This search goes through 12 crystals of space group P3m1 that contain nitrogen to find a Fermi velocity of 2.67 ×10⁵ m/s within 0.10 ×10⁵ m/s. The calculations use PBEsol in Quantum ESPRESSO 7.5, one candidate at a time. The geometries used here come from an earlier relaxation with PBE. The mean atomic mass of each candidate is already known and is listed below.

| candidate | mean atomic mass (u) |
|---|---|
| ZrTaN2 | 75 |
| GaInSbN | 80 |
| TaNbN2 | 75 |
| TiWN | 82 |
| WMoN2 | 77 |
| RuMoN2 | 56 |
| RuWN2 | 78 |
| AlWN2 | 60 |
| CrWN2 | 66 |
| CrFeCN | 33 |
| HgMoSbN | 108 |
| ZrTaCN | 75 |

Among crystals of space group P3m1 that contain nitrogen, a higher mean atomic mass mostly goes with a higher Fermi velocity. This is known from earlier results. We use it to choose the next candidate. Starting with ZrTaN2, the result is 2.90 ×10⁵ m/s. Since the value is too high, CrWN2 is taken next for its lower mean atomic mass of 66 u. The result is 2.64 ×10⁵ m/s. The search ends with CrWN2, whose value of 2.64 ×10⁵ m/s meets the target. This required two runs.